**Selection from crystals that contain molybdenum by bulk modulus**

Calculations with MACE-MPA-0+D3(BJ) in MACE are made one candidate at a time to find which of 9 crystals that contain molybdenum has a bulk modulus of 58.9 GPa, within 1.0 GPa.

For each candidate, the formation energy from previous calculations is given in the table below.

| candidate | structure | formation energy (eV/atom) |
|---|---|---|
| MoTeSe | P6_3mc | -0.4678 |
| MoTeSe | P-6m2 | -0.4628 |
| W3MoTe2Se2S4 | Pm | -0.6369 |
| WMoTe2S2 | P-6m2 | -0.5310 |
| Mo2TeS3 | Imm2 | -0.7788 |
| Mo3Se2S4 | Cm | -0.8899 |
| Mo4SeS7 | Cm | -0.9522 |
| WMo3TeS7 | P3m1 | -0.8624 |
| W2MoSeS5 | Cm | -0.9026 |

As a guide, earlier data on crystals that contain molybdenum show that the bulk modulus is mostly lower for those whose formation energy is higher. The calculation for MoTeSe (P-6m2), chosen first, gives a bulk modulus of 48.3 GPa. Since the value falls short of the target, a crystal with a lower formation energy is chosen next. This is W3MoTe2Se2S4, at -0.6369 eV/atom, which gives 58.3 GPa. This crystal therefore meets the criterion, and the search stops after two runs.